Adjusting biaxial strain in the (001) plane to reach a set mean nearest-neighbour distance for Hf5Co4Ni (P4/mmm)

Search over the biaxial strain in the (001) plane for Hf5Co4Ni (P4/mmm), target mean nearest-neighbour distance 2.762 Å, tolerance 0.002 Å. Method PET-OMat-S, program UPET 0.3.1. Settings that can be run are limited to 0, +1, +2 and +3 %.

First run at +2 %: 2.752 Å.

So far the value is too low. The next run uses +3 %, chosen because stretching a crystal usually moves its atoms apart. It gives 2.761 Å. The target was 2.762 Å, and this result is within tolerance. Done.